Which of 12 crystals of space group Pm-3m that contain oxygen reaches a density of 7.57 g/cm³, to within 0.10 g/cm³? Candidates are calculated in turn with SevenNet-0 in SevenNet 0.13.0. The table gives the known mean atomic mass of every candidate.

| candidate | mean atomic mass (u) |
|---|---|
| Mg3SnO4 | 32.0 |
| Ba3SnO | 109.3 |
| Sr3CdO4 | 54.9 |
| Eu3GaO | 108.3 |
| Mg3CuO4 | 25.1 |
| Na3AuO | 56.4 |
| Mg3CdO4 | 31.2 |
| NbO | 54.5 |
| Eu3InO | 117.3 |
| Li3BrO | 23.3 |
| SrPb3O4 | 96.7 |
| Ba3SiO | 91.2 |

Earlier results for crystals of space group Pm-3m that contain oxygen show that those with a higher mean atomic mass mostly have a higher density, and this guides the choice of candidates.

1. The first candidate is Li3BrO, with a density of 3.04 g/cm³.
2. The next candidate, Eu3InO, has a higher mean atomic mass of 117.3 u, chosen because the last result was too low. Its result is 7.55 g/cm³.

This is the crystal that matches 7.57 g/cm³, found after two runs.